# Setting the bulk modulus of CsBr (CsCl type) by pressure

For CsBr (CsCl type), the pressure is sought that brings the bulk modulus to 30.77 GPa, within 2.00 GPa, using PBEsol calculations in Quantum ESPRESSO 7.5. Calculations are available only at 0, 2, 4 and 8 GPa.

At 2 GPa, the first run yields 25.76 GPa.

This is too low, and a single run does not show which way to go. A second run at 4 GPa gives 34.86 GPa. No setting meets the tolerance. The results for 2 GPa and 4 GPa bracket the target of 30.77 GPa, but neither lies within tolerance. The closest is 4 GPa, at 34.86 GPa. A straight line between the two results reaches 30.77 GPa at about 3.1 GPa.